The task is to find which of 12 films that contain arsenic has an ionisation energy of 5.19 eV, within 0.03 eV. Single-candidate runs with PBE+D4 in VASP 6.6.1 are used. Structures: relaxed with PBEsol prior to the calculations reported here. Table: band gap of the candidates, from earlier calculations.

```
candidate,crystal structure,film,band gap (eV)
LiInAsCl(11-20),R3m,8.4 Å,1.61
GaInAsP(11-20),P3m1,4.1 Å,1.74
GaAlAs2(11-20),P3m1,8.0 Å,1.43
GaIn2SbAs2(11-20),P3m1,8.6 Å,0.88
In3Sb2As(010),Imm2,6.8 Å,0.26
GaAs(11-20),wurtzite,12.0 Å,1.13
InAs(110),–,"9 Å, As at the surface",0.87
AlBBiAs(11-20),R3m,7.9 Å,0.45
In2SbAs(110),–,"9 Å, Sb at the surface",0.64
In2AsP(11-20),R3m,6.3 Å,0.48
In2AsN(110),–,"9 Å, N at the surface",0.16
Ga3Sb2As(100),I-4m2,8.4 Å,0.45
```

The selection uses a trend seen in earlier results for films that contain arsenic: a larger band gap mostly comes with a higher ionisation energy. First, GaIn2SbAs2(11-20) is calculated, giving 4.79 eV. Since the result falls short of the target, the search turns to LiInAsCl(11-20), whose band gap is larger, at 1.61 eV. Its result is 5.18 eV. With a deviation from 5.19 eV inside the tolerance, this crystal is the one sought.